Which of 11 sheets that contain selenium has an electron affinity of 4.219 eV, within 0.080 eV? I calculated the electron affinity with HSE06@PBE in GPAW 26.7.0, one candidate at a time. The crystal structures come from an earlier relaxation with PBEsol. The following table shows, for every candidate, the band gap known from earlier calculations.

| candidate | band gap (eV) |
|---|---|
| In2Se5 | 2.0 |
| Bi6Sb2Se11S | 1.2 |
| Pt2Se3S | 2.0 |
| In4Se5S | 1.0 |
| Bi6Te6Se2S | 1.4 |
| BiSb3Te4SeS | 1.1 |
| Ga3Se2S | 3.1 |
| Ga3Tl3Se4S2 | 2.0 |
| WMo3Se8 | 2.0 |
| ZrPtSn2Se4S4 | 1.1 |
| HgPSe2S | 2.3 |

I relied on a trend seen in earlier results for sheets that contain selenium: where the band gap is larger, the electron affinity mostly falls.

My first calculation was for In2Se5. The result is 3.941 eV. Since the result is too low, the next candidate has a smaller band gap. I chose Bi6Te6Se2S (1.4 eV), which gives 4.293 eV. I therefore take this crystal as the answer to the search, after two runs in total.